Determination of the pressure at which ZrTaCu2 (P4mm) attains a specified volume per atom

The task is to find the pressure at which ZrTaCu2 (P4mm) has a volume per atom of 15.139 Å³, to within 0.030 Å³. The answer is sought through PBEsol calculations in VASP. Results can be obtained at 0, 2, 4 and 6 GPa and at no other setting.

The first calculation, at 4 GPa, yields 15.305 Å³.

The value so far is too high. Since pressure lowers the volume per atom, the next setting is 6 GPa, which gives 15.136 Å³.

This falls within the tolerance of the target, so the search ends.